Out of 9 point defects in crystals that contain phosphorus, which one has a maximum gap near the Fermi level of 0.54 eV, to within 0.03 eV? I calculated the candidates one by one with LDA in SIESTA 5.4.2. The table below lists the change in volume per atom of each candidate, as known from earlier calculations.

| candidate | crystal structure | defect | change in volume (%) |
|---|---|---|---|
| InP | zinc blende | Sc-doped, cell of 32 atoms | -0.1 |
| AlIn3P4 | R3m | Zn-doped, cell of 32 atoms | -0.5 |
| GaIn3P4 | P-43m | 12.5% Te | 5.5 |
| Ga5As4P | R3m | 6.25% Bi | 1.7 |
| AlIn5P6 | Pm | Cd-doped, cell of 24 atoms | -0.5 |
| Ga4As3P | P-43m | S-doped, cell of 32 atoms | 1.3 |
| Ga3In4AsP6 | Cm | 25% Pb | 3.2 |
| GaInP2 | P-4m2 | 25% Si | -0.5 |
| CdP2 | Pna2_1 | Hg-doped, cell of 24 atoms | -0.1 |

To choose the next candidate, it helps that for point defects in crystals that contain phosphorus a larger change in volume per atom has mostly gone with a smaller maximum gap near the Fermi level in earlier results. I started with Cd-doped AlIn5P6, whose maximum gap near the Fermi level comes out as 0.94 eV. Since the result is too high, I moved to a crystal with a larger change in volume per atom, namely S-doped Ga4As3P (1.3 %), which gives 0.62 eV. From a straight line through the two most recent results, the target should sit at a change in volume per atom of about 1.8 %. The best match left is Ga5As4P with 6.25% Bi at 1.7 %, giving 0.31 eV. At this point there is nothing left to try. The rule we used, together with the values already in hand, puts the change in volume per atom of the wanted crystal between 1.3 % and 1.7 %, with 0.54 eV as the aim. None of the untried candidates has a value in that range. For reference, S-doped Ga4As3P came closest at 0.62 eV.